For SiC (zinc blende), the biaxial strain in the (110) plane is sought at which the minimum direct gap equals 4.412 eV within a tolerance of 0.020 eV. The calculations are done with PBE in VASP 6.6.1. Calculations can be carried out only at the following settings: 0, +0.75, +1.5 and +2.25 %.

The initial calculation at +2.25 % yields 4.201 eV. The first run, at the extreme setting, gave a value that was too low, which leaves only one direction open. The run at +0.75 % comes next and yields 4.422 eV. This result is acceptable within the tolerance, which ends the search. An interpolation between the runs places the exact value of 4.412 eV at about +0.818 %.